Using rev-vdW-DF2 in CP2K 2026.2, we calculate the maximum zone-centre phonon frequency without LO shift of 8 crystals that contain potassium, one at a time, until we find one at 280.9 cm⁻¹ within 5.0 cm⁻¹. Here are the values of bulk modulus for the candidates, known from earlier calculations.

```
candidate  structure  bulk modulus (GPa)
K2CuAsCl6      Fm-3m               37.37
K3BaSe2I      P4/mmm               18.72
K2CuPCl6       Fm-3m               38.38
K2Sn2SbP        P3m1               24.68
K3BaSe2Br     P4/mmm               19.68
K2Pb2SbP        P3m1               21.06
KSnP          P6_3mc               28.45
K3BaSe2Cl     P4/mmm               20.34
```

Among crystals that contain potassium, a higher bulk modulus usually goes with a higher maximum zone-centre phonon frequency without LO shift, according to earlier results. This helps us decide which candidate to try next.

Starting with K3BaSe2I, we find a maximum zone-centre phonon frequency without LO shift of 154.2 cm⁻¹. We are too low, which points to a crystal with a higher bulk modulus. With 38.38 GPa, K2CuPCl6 fits, and it gives 276.1 cm⁻¹. That makes this crystal the one we wanted, and the search is done.